For SrF2 (fluorite), the lattice parameter a depends on pressure. Which value gives 5.4750 Å, within 0.0100 Å? LDA calculations in GPAW decide. For this search, the available settings are 0, 3, 6 and 12 GPa. Values in between cannot be calculated.

At 3 GPa, the first run gives 5.6091 Å. Our value is too high. Because pressure usually shortens the lattice parameters, the search moves toward 6 GPa. That run gives 5.5567 Å. By a straight line through the last two points, the target lies at about 10.7 GPa. The run at 12 GPa, the nearest setting, gives 5.4688 Å. This is within the tolerance. The search ends.